Picking one of the crystals of space group C2 that contain selenium by its band gap

The goal is a band gap of 1.93 eV, within 0.06 eV. The candidates are 10 crystals of space group C2 that contain selenium. We compute them one by one using PBEsol in VASP. First, the known values. Earlier calculations give each candidate's mean nearest-neighbour distance, as listed here.

```
candidate	mean nearest-neighbour distance (Å)
Si2SeS3	2.1662
Ge2SeS3	2.2545
HfTiSe2S2	2.3206
ZnHgSnSe2S2	2.4113
ZnCuAgSnSe4	2.4547
Sn2SeS3	2.4354
Ga4Te3Se3	2.4889
Zn2Cd2Te3Se	2.5749
Al2CdTe2Se2	2.5129
NaCuH2Se2	1.8610
```

Earlier results give us a hint for crystals of space group C2 that contain selenium. Those with a larger mean nearest-neighbour distance mostly have a smaller band gap. We let this guide the choice.

We start with Zn2Cd2Te3Se. The result is 0.76 eV. Too low. We move to Ge2SeS3, whose mean nearest-neighbour distance is smaller at 2.2545 Å. That gives 1.97 eV. That result falls inside the tolerance. The search ends here with this crystal, after two runs.